Target for this search: a volume per atom of 15.511 Å³ for ZrTiSi4 (F222), within 0.020 Å³, set by choosing the strain along [010] under uniaxial stress. The runs are done with PBE in VASP 6.6.1. We can run the calculations at -0.8, 0, +0.8 and +1.6 %, and at no other settings.

The first run, at −0.8 %, gives 15.397 Å³. Our value at this stage is too low, and stretching a crystal usually gives it more volume. The next setting is therefore +0.8 %, with a result of 15.602 Å³.

A straight line through the last two runs reaches the target at about +0.09 %. The nearest available setting is 0 %, which gives 15.499 Å³. The search is complete after three runs, since the value meets the tolerance.